The aim was to identify the strain along [11-20] under uniaxial stress at which BeO (wurtzite) has a volume per atom of 7.097 Å³, within 0.008 Å³. To this end, MACE-MPA-0 calculations were carried out with MACE 0.3.16. The available settings are restricted to 0, +1, +2 and +3 %.

The search was started at +3 %, where 7.189 Å³ was found. The value obtained so far was too high. Since stretching a crystal usually gives it more volume, the search moved to +1 %, which gave 7.111 Å³. The direction of the last step was correct, but a larger change was needed. At 0 %, a value of 7.070 Å³ was found. The search ends without a suitable setting. The target of 7.097 Å³ lies between the results for the neighbouring settings 0 % and +1 %, but neither of them is within the tolerance. The closest result, 7.111 Å³, is obtained with +1 %. Linear interpolation between the two results places the target at approximately +0.7 %.